A search for a given basal-plane lattice thermal conductivity at 300 K among crystals of three elements

Which of 11 crystals of three elements has a basal-plane lattice thermal conductivity at 300 K of 18 W/(m K), within 1 W/(m K)? The basal-plane lattice thermal conductivity at 300 K is calculated with PET-OMat-S in UPET 0.3.1, one candidate at a time.

Known from earlier calculations, the Debye temperature of each candidate is given in the following table.

| candidate | structure | elastic Debye temperature (K) |
|---|---|---|
| Zn2HgTe3 | I-4m2 | 180.6 |
| AlBO3 | R-3c | 983.5 |
| Mg2SeS | P-4m2 | 289.9 |
| HgCdTe2 | P-4m2 | 145.7 |
| RbBiSe2 | R-3m | 184.9 |
| GaAlAs2 | R3m | 348.1 |
| ZnHgS2 | P6_3mc | 229.6 |
| Al2In3P5 | R3m | 351.3 |
| CaClF | P4/nmm | 360.6 |
| ScInN2 | P-4m2 | 403.1 |
| CaMg2P2 | P-3m1 | 494.2 |

For crystals of three elements, the Debye temperature and the basal-plane lattice thermal conductivity at 300 K mostly rise together in earlier results, with a higher Debye temperature going with a higher basal-plane lattice thermal conductivity at 300 K. The choice below follows this.

The first candidate is ZnHgS2, with a basal-plane lattice thermal conductivity at 300 K of 2 W/(m K).

Too low. A higher Debye temperature is needed, so ScInN2 (403.1 K) is next, giving 64 W/(m K).

Drawing a straight line through the last two results gives a Debye temperature of about 274.4 K. The closest remaining candidate is Mg2SeS, at 289.9 K, which gives 18 W/(m K).

The search among the candidates therefore ends with this crystal, whose result lies within the tolerance.